Target minimum direct gap in crystals that contain oxygen

The question is which of 10 crystals that contain oxygen reaches a minimum direct gap of 3.948 eV, with a tolerance of 0.100 eV. Candidates are calculated individually with PBE0@PBE in GPAW. Geometries come from a prior relaxation with PBE.

The following table gives the known mean atomic mass of each candidate.

| candidate | mean atomic mass (u) |
|---|---|
| BaCaSn2O6 (P4/mmm) | 51.1 |
| GaInO3 (Cm) | 46.5 |
| Li2HClO (Pnma) | 13.3 |
| TaSbO5 (I4mm) | 54.7 |
| SiGeO4 (Cc) | 27.5 |
| ZrHfSiGeO8 (I-4) | 41.5 |
| NaYO2 (R-3m) | 36.0 |
| ZrHf3O8 (Pmm2) | 62.9 |
| MgBe3O4 (Cm) | 14.4 |
| Sr3GaPO7 (P6_3mc) | 39.6 |

The candidates are crystals that contain oxygen. For such crystals that contain oxygen, earlier results link a higher mean atomic mass with a smaller minimum direct gap in most cases. The choice relies on this link.

For the first candidate, Li2HClO, the minimum direct gap comes out as 7.634 eV. The result is too high, so the next candidate has a higher mean atomic mass: BaCaSn2O6, at 51.1 u. It gives 3.942 eV. This crystal is the one that was looked for, and the search ends here.